For W3MoTe8 (Imm2), which biaxial strain in the (010) plane gives an in-plane stress of −3.2 GPa? Within 0.3 GPa is close enough. Calculations with rev-vdW-DF2 in VASP will tell. Only a fixed set of settings is allowed: -2, -1, +1 and +2 %.

To begin, we take −1 %. This yields −1.6 GPa.

The current value is too high. It is known that more stretching needs more tensile stress. This points towards −2 %, which gives −3.3 GPa.

That lies within the tolerance. The search is complete after two runs.

An interpolation between the runs puts the exact value of −3.2 GPa at roughly −1.94 %.